A worked search: matching a target band gap among crystals of space group R3

The task is to pick, from 12 crystals of space group R3, the one whose band gap is 2.33 eV within 0.10 eV. We work through the candidates one by one, using WC in FLEUR MaX-R8.1. The geometry of each crystal comes from an earlier relaxation with PBEsol, a separate method. For every candidate, the mean atomic mass is already known. The table lists it.

```
candidate   mean atomic mass (u)
ScInO3                      41.6
ScAlGaInO6                  35.2
AlInO3                      38.0
Co3PtSi4                    60.5
Sc2AlInO6                   32.8
Mg2SiSnO6                   29.1
ScGaIn2O6                   44.0
Co4Si3Ge                    49.1
AlGa3O6                     33.2
NaLiNb2O6                   31.2
Co3MoGe4                    70.4
LaScIn2O6                   51.0
```

When we look at earlier results for crystals of space group R3, a higher mean atomic mass tends to go with a smaller band gap. That gives us a sensible way to choose.

1. Our first calculation is for ScInO3, with a result of 3.01 eV.
2. To bring the value down toward the target, we try Co4Si3Ge, with a higher mean atomic mass of 49.1 u. The result is 0.00 eV.
3. From a linear estimate through the last two points, the target lay near a mean atomic mass of 43.3 u. The nearest candidate left was ScGaIn2O6, with 44.0 u. Its result was 2.35 eV.

This crystal matches the target closely enough, and the search is complete.